## SiGe4SnN8 (R3m): biaxial strain in the (0001) plane needed for a given volume per atom

At which biaxial strain in the (0001) plane does SiGe4SnN8 (R3m) have a volume per atom of 10.695 Å³? Tolerance 0.020 Å³. Runs use revPBE in the unnamed code. Settings are limited to -1, -0.5, 0, +0.5 and +1 %. Other values cannot be run.

Started at 0 %. Result: 10.643 Å³.
Value too low at this point. Stretching a crystal usually gives it more volume, so we try +1 % next. The run gives 10.821 Å³.
From a straight line through the last two results: about +0.29 %. Nearest setting, +0.5 %, gives 10.732 Å³.
No setting meets the target. The target of 10.695 Å³ lies between the results for 0 % and +0.5 %. Neither result is within the tolerance. The closest is +0.5 %, with 10.732 Å³. A straight line between the two results reaches 10.695 Å³ at about +0.29 %.